Among 11 crystals of space group R-3m, which one has a minimum direct gap of 1.13 eV, to within 0.10 eV? Candidates are calculated one after the other with PBEsol in GPAW. Values of the formation energy from earlier calculations are available for each candidate and are shown in the table below.

```
candidate    formation energy (eV/atom)
Na4HgP2                         −0.3490
Cs4HfSnCl12                     −1.8607
Sr2SO                           −2.3930
KBiF4                           −2.5748
RbScS2                          −1.7905
Cs4HfPbCl12                     −1.7678
K3Cu3Sb2                        −0.1908
MgPbN2                           0.1243
BaPbF6                          −2.7110
BaHgTe2                         −0.7621
Cs4HfGeCl12                     −1.8108
```

Among crystals of space group R-3m, a higher formation energy has mostly been found together with a smaller minimum direct gap in earlier results, and the search is directed accordingly.

KBiF4 is taken as the first candidate. The calculated minimum direct gap is 4.62 eV.

As the result is too high, a candidate with a higher formation energy is taken next. For MgPbN2 (0.1243 eV/atom), the calculation gives 0.58 eV.

A straight line through the last two results places the target at a formation energy of about −0.2432 eV/atom. Of the remaining candidates, K3Cu3Sb2 comes closest, at −0.1908 eV/atom, and gives 1.17 eV.

With this result the search is complete after three runs. The crystal matches 1.13 eV within the tolerance.